The pressure required for the minimum optical phonon frequency of ZrHf3O8 (Pmm2) to reach 85.8 cm⁻¹, within a tolerance of 0.7 cm⁻¹, is located by a series of MACE-MPA-0+D3(BJ) runs in MACE. Only the settings 0, 2, 4 and 6 GPa were accessible to the calculations.

The search is started at 2 GPa, where 79.4 cm⁻¹ is obtained. Being too low, this value is followed by a second run at 6 GPa, which is needed to determine the direction of change and gives 87.8 cm⁻¹. The target is bracketed by the runs at 2 GPa and 6 GPa. An intermediate setting, 4 GPa, gives 84.4 cm⁻¹. No setting meets the tolerance. The neighbouring settings 4 GPa and 6 GPa give results either side of the target of 85.8 cm⁻¹, but neither lies close enough. The nearer is 4 GPa, with 84.4 cm⁻¹, and a straight line between the two results reaches 85.8 cm⁻¹ at about 4.8 GPa.